Finding the pressure that gives AlGa2BN4 (P3m1) a desired mean nearest-neighbour distance

At which pressure does the mean nearest-neighbour distance of AlGa2BN4 (P3m1) come to 1.7607 Å, within a tolerance of 0.0009 Å? To answer this, a series of PBEsol calculations was run in VASP. Calculations are available only at 0, 2, 4, 6 and 8 GPa, so the answer can be given only in terms of these settings.

A first calculation at 2 GPa gives a value of 1.7744 Å. It is established that pressure usually brings the atoms closer together. As the value found up to this point is too high, the search continued at 6 GPa, where the calculation gave 1.7650 Å.

A linear estimate from the two latest runs gives about 7.8 GPa for the target, and the nearest available setting, 8 GPa, produces 1.7606 Å. With this value inside the tolerance, the search is complete, having taken three runs in total.

The complete sequence of runs set out above is given in the table below, from the first calculation to the last.

| pressure (GPa) | mean nearest-neighbour distance (Å) |
|---|---|
| 2 | 1.7744 |
| 6 | 1.7650 |
| 8 | 1.7606 |